We now ask which of 12 crystals that contain cadmium has a mean nearest-neighbour distance of 2.8541 Å, within 0.0300 Å. The mean nearest-neighbour distance is calculated with optB86b-vdW in VASP, one candidate at a time.

We already know the mean atomic mass of each crystal, and the table gives these values.

```
candidate  structure  mean atomic mass (u)
Al7Cd         P4/mmm                    38
Mn3CdTe4       P-3m1                    98
Cd5Se3S2       I-4m2                    86
Cd2SO           P3m1                    68
Cs4CdAsP         R3m                   107
CdCN2           R-3m                    38
ZnCd2O3        P-6m2                    56
Cd4TeSeS2       P4mm                    90
TiCdSO2       P4/mmm                    45
LiCd2Pt      Heusler                   107
TiCdTeO2      P4/mmm                    64
TiCdSeO2      P4/mmm                    54
```

To choose among the candidates, we use a trend seen in earlier results for crystals that contain cadmium: those with a higher mean atomic mass mostly show a larger mean nearest-neighbour distance.

Our starting candidate is Cd5Se3S2. Its mean nearest-neighbour distance turns out to be 2.5997 Å.

This is too low, so we turn to a crystal with a higher mean atomic mass: Mn3CdTe4, whose mean atomic mass is 98 u. It gives 2.8775 Å.

Since this falls within the tolerance, this crystal is the answer, found after two runs.